This section searches 11 crystals that contain sulfur for a heat capacity at 300 K of 25.0 J/(K·mol of atoms), with a tolerance of 0.1 J/(K·mol of atoms). The heat capacity at 300 K of each candidate is computed in turn with VASP 6.6.1 at the PBEsol level.

Earlier calculations provide the mean nearest-neighbour distance for all candidates, as listed below.

| candidate | structure | mean nearest-neighbour distance (Å) |
|---|---|---|
| ZnHgS2 | P-4m2 | 2.387 |
| NaLiS | P4/nmm | 2.563 |
| Cd4Te3S | P-43m | 2.659 |
| NaLi2Y3S6 | C2/m | 2.703 |
| K8SeS3 | Pm-3m | 3.200 |
| Hf4Si3GeS4 | I-42m | 2.583 |
| Sn3Te2S | P-3m1 | 3.018 |
| Na3Lu2YS6 | C2/m | 2.723 |
| CdPb2S3 | P-3m1 | 2.835 |
| SnPb2Se2S | I4mm | 2.946 |
| Zn2TeS | P3m1 | 2.402 |

Among crystals that contain sulfur, a larger mean nearest-neighbour distance has mostly gone together with a higher heat capacity at 300 K in earlier results, and the choice was made accordingly.

Sn3Te2S is calculated first. Its heat capacity at 300 K is 25.8 J/(K·mol of atoms).

Because the result is too high, CdPb2S3 is calculated next, as its mean nearest-neighbour distance of 2.835 Å is smaller. It gives 24.9 J/(K·mol of atoms).

The result matches the target of 25.0 J/(K·mol of atoms), so this is the crystal sought. The search took two runs.